# Finding a target mean nearest-neighbour distance among crystals that contain strontium

Our goal is a mean nearest-neighbour distance of 3.882 Å, within 0.030 Å, and the candidates are 14 crystals that contain strontium. Each is calculated separately with PET-MAD-S 1.6 using UPET.

The following table gives the known mean atomic mass of each candidate.

<table>
<tr><th>candidate</th><th>structure</th><th>mean atomic mass (u)</th></tr>
<tr><td>Sr2HfSe4</td><td>I4/mmm</td><td>96</td></tr>
<tr><td>SrCrO4</td><td>P2_1/c</td><td>34</td></tr>
<tr><td>SrHfO3</td><td>Imma</td><td>63</td></tr>
<tr><td>Sr2PtGe3</td><td>P6/mmm</td><td>98</td></tr>
<tr><td>SrSnS3</td><td>R3m</td><td>61</td></tr>
<tr><td>SrLi4Se2Br2</td><td>P4/mmm</td><td>48</td></tr>
<tr><td>SrCa3Zn2As4</td><td>Amm2</td><td>64</td></tr>
<tr><td>BaSrLi2F6</td><td>P4/mmm</td><td>35</td></tr>
<tr><td>SrZn2P2</td><td>P-3m1</td><td>56</td></tr>
<tr><td>SrSc2SnO6</td><td>R32</td><td>39</td></tr>
<tr><td>SrLa</td><td>WC type</td><td>113</td></tr>
<tr><td>Sr2YTaF12</td><td>C222</td><td>42</td></tr>
<tr><td>SrLaAuSi3</td><td>Amm2</td><td>85</td></tr>
<tr><td>Ba3SrTa2O9</td><td>P-3m1</td><td>67</td></tr>
</table>

In earlier results for crystals that contain strontium, a higher mean atomic mass has mostly been accompanied by a larger mean nearest-neighbour distance. We use this trend to decide which of the candidates to examine.

For the first candidate, SrHfO3, the mean nearest-neighbour distance is found to be 2.164 Å. That result is too low, so a crystal with a higher mean atomic mass comes next: SrLa, whose mean atomic mass is 113 u. It gives 3.884 Å. With that, the search is over, since this crystal matches the target within the tolerance after two runs.